Which of 12 crystals of space group P3m1 has a density of 8.89 g/cm³, within 0.30 g/cm³? The density is calculated for one candidate at a time with PBEsol in VASP.

For all candidates, the mean atomic mass is known in advance, as given in the following table.

| candidate | mean atomic mass (u) |
|---|---|
| AuSnBi | 174.89 |
| Al4Ni2Ru2Mo | 58.16 |
| B2AsN | 27.64 |
| MgSn2Pb3Se6 | 113.10 |
| NbCrMo | 80.28 |
| CuAsS2 | 50.65 |
| Ag2PdSn | 110.22 |
| InAgAuSn | 134.59 |
| ZnCdSeS | 72.21 |
| Al2BiAs | 84.47 |
| InAuO2 | 85.95 |
| Hf2TaC2N | 95.99 |

In crystals of space group P3m1, as earlier results show, those with a higher mean atomic mass mostly also have a higher density. The search is directed accordingly.

1. Starting with Ag2PdSn, we obtain a density of 10.20 g/cm³.
2. The value exceeds the target, so we turn to a lower mean atomic mass and calculate Hf2TaC2N (95.99 u), which yields 13.80 g/cm³.
3. With Hf2TaC2N, the value moves away from the target rather than toward it, showing that the mean atomic mass is not the only factor. The search goes on. With the result above the target, we continue with CuAsS2, whose mean atomic mass is lower at 50.65 u. It gives 4.75 g/cm³.
4. A linear estimate from the last two results places the target near a mean atomic mass of 71.39 u. The closest remaining candidate is ZnCdSeS (72.21 u), which yields 5.11 g/cm³.
5. The value falls short of the target, so we turn to a higher mean atomic mass and calculate InAuO2 (85.95 u), which yields 8.65 g/cm³.

This crystal is therefore the one that was sought, and the search ends after five runs.